This section finds the thickness of a hydrogen-capped film with (110) faces giving SnC (zinc blende) a band gap of 2.3 eV, within 0.1 eV, using PBE calculations in GPAW 26.7.0. Runs exist for 3.6, 5.4, 7.2 and 9 Å only. Other settings are not covered.

A first calculation at 3.6 Å gives 2.9 eV. The search started at an end of the setting range. That run gave a value above the target, so the remaining candidates all lie on one side of it. 5.4 Å is next and gives 2.4 eV. This is within the tolerance, and the search ends.